Among 13 crystals of space group C2/m, the aim was to find one whose maximum zone-centre phonon frequency without LO shift is 239.30 cm⁻¹, give or take 20.00 cm⁻¹. Each candidate was calculated in turn with PET-OMAD-S, using UPET.

Here are the mean nearest-neighbour distances of the candidates, as known from previous calculations:

| candidate | mean nearest-neighbour distance (Å) |
|---|---|
| YAlInN3 | 2.1450 |
| SrCaCd4As4 | 2.7671 |
| Li2Au5 | 2.7201 |
| YSc2AlN4 | 2.1869 |
| Ca2Nb2O7 | 1.9362 |
| Y2Sc2AlN5 | 2.1816 |
| GaInS3 | 2.3362 |
| TaMo3N4 | 2.1544 |
| Cu2AgSn2 | 2.6419 |
| W3Mo5 | 2.7159 |
| W6Mo | 2.7269 |
| Y6AlGaN8 | 2.3121 |
| BaZnPdAs2 | 2.6947 |

Among crystals of space group C2/m, a larger mean nearest-neighbour distance usually goes with a lower maximum zone-centre phonon frequency without LO shift, at least in earlier results. That steered which candidates I picked.

The first candidate was Y6AlGaN8, with a maximum zone-centre phonon frequency without LO shift of 598.77 cm⁻¹.

Being above the target, this pointed towards a larger mean nearest-neighbour distance, so I took SrCaCd4As4 next, with a mean nearest-neighbour distance of 2.7671 Å, and got 189.52 cm⁻¹.

Fitting a straight line to the last two results gives a mean nearest-neighbour distance of 2.7118 Å or so for the target. Among the rest, W3Mo5 is closest at 2.7159 Å, and its value came to 246.91 cm⁻¹.

So this is the crystal in question, and the search ended after three runs.